## Finding the thickness of a film with (11-20) faces that gives ZnCdSe2 (R3m) a chosen band gap

I tried to determine the thickness of a film with (11-20) faces at which ZnCdSe2 (R3m) reaches a band gap of 1.97 eV, allowing a deviation of 0.04 eV. All runs were done with r2SCAN in the unnamed plane-wave code. Before these calculations, I had relaxed the crystal structures with PBE. My calculations are limited to the settings 4.2, 8.4, 12.6 and 16.8 Å.

My first run, at 16.8 Å, gave 1.61 eV.

The starting setting was already at the limit of the range, and the value was too low, so only one direction was left to search. The run with 8.4 Å gave 1.97 eV. That is close enough to the target of 1.97 eV, and the search ended after two runs.